Adjusting pressure to reach a set band gap in BaZrAg2Te4 (Cmm2)

For BaZrAg2Te4 (Cmm2), the pressure was sought at which the band gap equalled 1.71 eV to within 0.04 eV. The runs used GLLB-SC in GPAW. All structures used here had been relaxed beforehand with PBE. Calculations could be carried out only at 0, 1, 2 and 4 GPa.

The first run, at 0 GPa, gave 2.17 eV. A value that was too high came from the first run, which had used the setting at the end of the range. The search therefore continued with 2 GPa on the only side left, and this run gave 1.69 eV. The tolerance was met at this point, and the search ended. Interpolated between the runs, the setting for exactly 1.71 eV was about 1.92 GPa.